Identifying, among point defects in crystals that contain aluminium, a crystal with the required defect formation energy

Calculations with GPAW 26.7.0, using PBEsol, are performed candidate by candidate in order to find which of 12 point defects in crystals that contain aluminium has a defect formation energy of 2.5 eV, within 0.3 eV. Earlier calculations give the maximum shift of a host atom of each candidate, as listed in the table below.

\begin{tabular}{lrrr}
\hline
candidate & crystal structure & defect & max. shift of a host atom (Å) \\
\hline
VAlSe4 & I-4 & Se vacancy, cell of 29 atoms & 0.7 \\
Al4Bi2O9 & Pbam & Bi vacancy, cell of 29 atoms & 0.6 \\
AlAg & R-3m & Ag-on-Al antisite, cell of 32 atoms & 0.1 \\
BaAlGe & P-6m2 & Ge-on-Al antisite, cell of 24 atoms & 0.1 \\
ScAlIn2N4 & Cmmm & N vacancy (next to 1 Al, 4 In and 1 Sc), cell of 31 atoms & 0.2 \\
Al5Cu & Cmmm & Cu vacancy, cell of 35 atoms & 0.0 \\
Al2Pt & antifluorite & Al-on-Pt antisite, cell of 48 atoms & 0.1 \\
Sc3Al2N5 & C2/m & Al-on-Sc antisite (site 1 of 2), cell of 30 atoms & 0.1 \\
AlFe3 & Fm-3m & Al vacancy, cell of 31 atoms & 0.2 \\
AlGaCu2Se4 & I-4 & Ga-on-Al antisite, cell of 32 atoms & 0.0 \\
Al2CuS4 & – & S vacancy (next to 3 Cu), sheet, cell of 27 atoms & 0.6 \\
KAlF4 & P4/mbm & K vacancy, cell of 23 atoms & 0.3 \\
\hline
\end{tabular}

For point defects in crystals that contain aluminium, previous results indicate that the defect formation energy tends to be higher when the maximum shift of a host atom is larger. This tendency informs which candidate is tried. The first candidate is the Bi vacancy in Al4Bi2O9, whose defect formation energy comes out at 7.1 eV. The next candidate, the Ag-on-Al antisite in AlAg, has a smaller maximum shift of a host atom, namely 0.1 Å, since the last result was too high. Its value is -0.2 eV. The two most recent results, taken as lying on a straight line, indicate a maximum shift of a host atom of approximately 0.3 Å. The K vacancy in KAlF4, with 0.3 Å, is closest to this and yields 6.5 eV. This is too high, so a crystal with a smaller maximum shift of a host atom is taken next: the N vacancy in ScAlIn2N4, whose maximum shift of a host atom is 0.2 Å. It gives 2.3 eV. The target of 2.5 eV is matched to within the tolerance, and the search among the crystals stops here.